Worked exercise: from a list of 11 crystals with the Heusler structure that contain germanium, identify one with a minimum optical phonon frequency of 193.15 cm⁻¹, give or take 4.00 cm⁻¹. The calculations use r2SCAN in the unnamed plane-wave code and are done one by one. The mean atomic mass of each candidate is already known and is given in the table below.

| candidate | mean atomic mass (u) |
|---|---|
| CrCo2Ge | 60.62 |
| MnRu2Ge | 82.43 |
| MnNi2Ge | 61.24 |
| TiCo2Ge | 59.59 |
| LiCo2Ge | 49.36 |
| MnCo2Ge | 61.36 |
| IrWGe2 | 130.33 |
| RuWGe2 | 107.54 |
| PtWGe2 | 131.05 |
| ZnNi2Ge | 63.85 |
| MnRh2Ge | 83.35 |

For crystals with the Heusler structure that contain germanium, earlier results indicate that the minimum optical phonon frequency is mostly lower where the mean atomic mass is higher. We let this steer the search.

Take CrCo2Ge first. Its calculated minimum optical phonon frequency is 223.25 cm⁻¹. That is too high, so we turn to a crystal with a higher mean atomic mass: MnRu2Ge, whose mean atomic mass is 82.43 u. It gives 193.22 cm⁻¹. That matches the target of 193.15 cm⁻¹, so this crystal is the one sought.